Using PET-OMat-S in UPET 0.3.1, candidates from 11 germanium-doped crystals are calculated one after the other until one has a substitution energy within 0.07 eV of 0.63 eV.

Previous calculations give these changes in volume per atom for the candidates.

| candidate | crystal structure | defect | change in volume (%) |
|---|---|---|---|
| Sc3InN | Pm-3m | Ge-doped, cell of 35 atoms | -1.1 |
| Al5BN6 | R3 | Ge-doped, cell of 48 atoms | 2.3 |
| TiV3Al2C2 | P3m1 | Ge-doped, cell of 32 atoms | -0.3 |
| LuAl3O6 | R3 | Ge-doped, cell of 40 atoms | 0.7 |
| Mg2CuAgAs2 | P-4m2 | Ge-doped, cell of 24 atoms | 0.1 |
| AlGaSbP | R3m | Ge-doped, cell of 28 atoms | 0.2 |
| Fe3Si | Fm-3m | Ge-doped, cell of 32 atoms | 0.9 |
| Al5InSb6 | Pm | Ge-doped, cell of 24 atoms | -1.7 |
| Ti2Ga | P6_3/mmc | Ge-doped, cell of 36 atoms | -0.2 |
| ZrHfTi2Si4 | P-1 | Ge-doped, cell of 32 atoms | 0.5 |
| Mg2ScGa3O8 | Cm | Ge-doped, cell of 28 atoms | 0.4 |

Guiding the choice: in earlier results for germanium-doped crystals, those with a larger change in volume per atom mostly had a higher substitution energy.

A first calculation on Ge-doped Mg2ScGa3O8 returns 1.64 eV. With the value too high, Ge-doped TiV3Al2C2 comes next for its smaller change in volume per atom of -0.3 %, and it gives -0.04 eV. The two most recent results, joined by a straight line, point to a change in volume per atom of roughly 0.0 %. Ge-doped Mg2CuAgAs2, with 0.1 %, is the nearest remaining candidate, and its calculation gave 0.55 eV. The linear estimate from the last two results is a change in volume per atom of about 0.2 %. Of the crystals left, Ge-doped AlGaSbP, at 0.2 %, is nearest, and it gives 0.62 eV. Close enough to 0.63 eV. This crystal is the one, found after four runs.